# A search over the biaxial strain in the (001) plane for a target density of LaYCo4P4 (C2/m)

I ask at which biaxial strain in the (001) plane the density of LaYCo4P4 (C2/m) reaches 6.639 g/cm³, within 0.020 g/cm³, and answer this with SevenNet-0 calculations in SevenNet. I could only run calculations at -2, -1, 0, +1 and +2 %, so the answer is restricted to these settings.

A first calculation at +1 % results in 6.566 g/cm³. At this point my result was too low. It is known that stretching a crystal usually lowers its density, so the next setting I chose was 0 %, and it yielded 6.642 g/cm³. This matches the target of 6.639 g/cm³ within the tolerance, so I stopped the search after two runs. Between the runs, interpolation gives about +0.04 % as the setting for exactly 6.639 g/cm³.